This section looks for the biaxial strain in the (0001) plane that gives Cu3TeS3Cl (R3m) a mean nearest-neighbour distance of 2.325 Å, allowing a tolerance of 0.001 Å. The calculations were carried out with PBE in VASP 6.6.1. Because the available runs cover just -1.6, -0.8, 0, +0.8 and +1.6 %, the question can only be answered to the resolution of these settings.

The first run, at 0 %, gives 2.332 Å. It is known that stretching a crystal usually moves its atoms apart. As the result up to this point was too high, this pointed towards -1.6 %, which gave 2.325 Å. The result is within the tolerance of the target, so the search finished after two runs.